Calculations with PBE+D3(BJ) in VASP 6.6.1 are used to find the strain along [010] under uniaxial stress at which ZrHfTe2Se2 (Pm) has a uniaxial stress of -1.59 GPa. A deviation of up to 0.20 GPa is accepted. The available settings are -2, -1, +1 and +2 %, and no others can be run.

A first run at +1 % gives 0.80 GPa. So far the result is too high. It is known that more stretching needs more tensile stress. This points to -2 % as the next setting, which gives -1.53 GPa. This is within the tolerance, and the search ends after two runs.